At which strain along [100] under uniaxial stress does the mean nearest-neighbour distance of TaP (I4_1md) reach 2.510 Å, within 0.001 Å? We answer this with r2SCAN calculations in VASP. Only the settings -4.5, -3, -1.5 and 0 % are available, so the search is limited to these values.

The first run, at 0 %, gives 2.525 Å. Because stretching a crystal usually moves its atoms apart and the current value is too high, the next setting to try is -3 %. This yields 2.516 Å. From the last two runs, a linear estimate points to -5.0 %. Rounding to the nearest available setting, we run at -4.5 % and obtain 2.509 Å. This is within the tolerance, so the search ends here.